### Identifying a crystal with a required shear modulus among crystals of space group P3m1

We sought, among 15 crystals of space group P3m1, a crystal with a shear modulus of 92 GPa, within 1 GPa. The shear modulus was calculated for one candidate at a time with GFN1-xTB in tblite. For reference, the values of mean nearest-neighbour distance obtained in earlier calculations are summarised below for all candidates.

```
candidate    mean nearest-neighbour distance (Å)
Ga3AlAs4                                   2.467
GaAl3As4                                   2.426
AlGaIn2P4                                  2.472
AlGa2P3                                    2.420
Ga2In3AsN6                                 2.071
Al5GaAs3P3                                 2.395
Al2Ga4As5N                                 2.347
Si7Ge2Sn7                                  2.548
Al3Ga3SbAs5                                2.454
GaB3As2N2                                  1.857
AlGa5As6                                   2.477
Al2Ga4SbAs5                                2.476
Ge5C7                                      1.793
Si2Ge3C                                    2.250
Si2SnC5                                    1.731
```

Previous results for crystals of space group P3m1 show a general tendency for the shear modulus to be lower when the mean nearest-neighbour distance is larger, and candidates were chosen with this in mind.

We began with Ga2In3AsN6, obtaining a shear modulus of 16 GPa. The result is under the target, so we moved to Si2SnC5, a crystal with a smaller mean nearest-neighbour distance (1.731 Å). Its value is 92 GPa. This crystal meets the requirement, and no further candidates were examined.